# Solution: choosing among crystals that contain nitrogen by formation energy

The task is to find, among 13 crystals that contain nitrogen, a crystal whose formation energy is -1.297 eV/atom to within 0.060 eV/atom. The formation energy is computed with PET-OMat-S+D3(BJ) in UPET 0.3.1, one crystal after another. The table below lists the mean nearest-neighbour distance for each candidate, taken from earlier calculations.

```
candidate   structure  mean nearest-neighbour distance (Å)
GaInN2            R3m                                 2.00
Hf5GeN8          R-3m                                 2.08
YSc4Al2N7         R3m                                 2.19
YSc2GaN4        I-4m2                                 2.23
YSc3Al2N6          C2                                 2.10
In2BN3         Cmc2_1                                 1.78
Al3In2B3N8         Pm                                 1.73
CdSiN2            R3m                                 1.84
AlB6N7           Fmm2                                 1.47
LuCuIN           P3m1                                 2.16
YScInN3          P3m1                                 2.31
Al2Ga3InN6         Cm                                 1.93
AlGa3In2N6       P31m                                 1.96
```

Among crystals that contain nitrogen, a larger mean nearest-neighbour distance has so far mostly gone with a lower formation energy. This guides the choice of the next candidate. We start with AlGa3In2N6 and obtain -0.549 eV/atom. The value exceeds the target, so YScInN3, with a larger mean nearest-neighbour distance of 2.31 Å, comes next and gives -1.285 eV/atom. The search ends here, since this is the crystal we wanted.